Finding the right pressure for a chosen mean nearest-neighbour distance in Pb2SeS (R-3m)

The question is simple: for which pressure does the mean nearest-neighbour distance of Pb2SeS (R-3m) come to 2.977 Å, within a margin of 0.002 Å? Calculations with rev-vdW-DF2 in VASP 6.6.1 supply the answer. The choice is limited, as the calculations can be carried out only at 0, 0.5, 1 and 2 GPa.

We begin at 0 GPa, which yields 3.013 Å. At this point the value is too high. It is well established that pressure usually brings the atoms closer together, so 0.5 GPa is the sensible next step. It gives 3.004 Å.

Drawing a straight line through the two most recent results puts the target near 2.00 GPa. We run at 2 GPa, the closest setting on offer, and get 2.978 Å. The result is within the tolerance, so the search finishes after three runs.